To find a crystal among 14 point defects in crystals that contain strontium with a maximum gap near the Fermi level of 3.02 eV, within 0.10 eV, the candidates were calculated one by one with r2SCAN, using the unnamed code.

The change in volume per atom of each candidate was already known from earlier calculations and is listed below.

| candidate | crystal structure | defect | change in volume (%) |
|---|---|---|---|
| SrCa4O5 | C2/m | S-doped, cell of 30 atoms | 4.354 |
| BaSrZr2O6 | I-42m | Hf-doped, cell of 40 atoms | -0.204 |
| Sr5TeSe4 | I4/m | S-doped, cell of 40 atoms | -0.491 |
| Sr3As2O8 | R-3m | Sn-doped, cell of 26 atoms | 3.033 |
| Sr6GaN5 | P6_3/mcm | O-doped, cell of 24 atoms | 0.013 |
| Sr2SnO4 | Cmce | Pb-doped, cell of 28 atoms | 2.225 |
| Sr2Hf3O8 | C2/m | S-doped, cell of 26 atoms | 2.860 |
| SrRu2O6 | P-31m | F-doped, cell of 27 atoms | 2.093 |
| SrBiClO2 | Cmcm | 16.7% Se | 0.799 |
| SrCd2AsP | P4mm | 12.5% Ag | -1.263 |
| Sr3Si2Sb4 | C2/c | S-doped, cell of 36 atoms | -1.783 |
| Sr2ZnBiP | P2_1/m | Sb-doped, cell of 30 atoms | -0.525 |
| Sr3BPO3 | P6_3/mmc | 12.5% S | 0.004 |
| SrAl4O7 | C2/c | Se-doped, cell of 24 atoms | 4.964 |

Earlier results for point defects in crystals that contain strontium showed that those with a larger change in volume per atom mostly had a larger maximum gap near the Fermi level, and this guided the choice of candidates.

The first candidate was S-doped Sr5TeSe4, whose maximum gap near the Fermi level came out as 2.53 eV. As the result lay below the target, O-doped Sr6GaN5 was taken next for its larger change in volume per atom of 0.013 %, and it gave 0.73 eV. Against the rule of thumb, the result for O-doped Sr6GaN5 lay further from the target than before. The change in volume per atom therefore did not account for everything, and the search proceeded. To bring the value up, the search moved to a larger change in volume per atom: Sn-doped Sr3As2O8, with 3.033 %, gave 3.61 eV. A straight line through the last two results gave about 2.414 % for the change in volume per atom at the target. The candidate left closest to this was Pb-doped Sr2SnO4, at 2.225 %, and it gave 2.97 eV. With this result the crystal being looked for had been found, after four runs.